For Tl4Pt (Im-3m) I wanted the pressure at which the density of states near the Fermi level reaches 0.64 states/eV per atom, within 0.01 states/eV per atom. I searched for it with PBE calculations in FLEUR. Before these calculations, the crystal structures were relaxed with r2SCAN. Runs can be done at 0, 1, 2, 3 and 4 GPa and at no other setting.

The search began at 0 GPa, with a result of 0.66 states/eV per atom. Starting from the extreme setting gave a result above the target, so there was only one direction left to go. I moved to 1 GPa, and the result was 0.64 states/eV per atom. Since this lies within the tolerance, no further runs were needed. The search took two runs in total.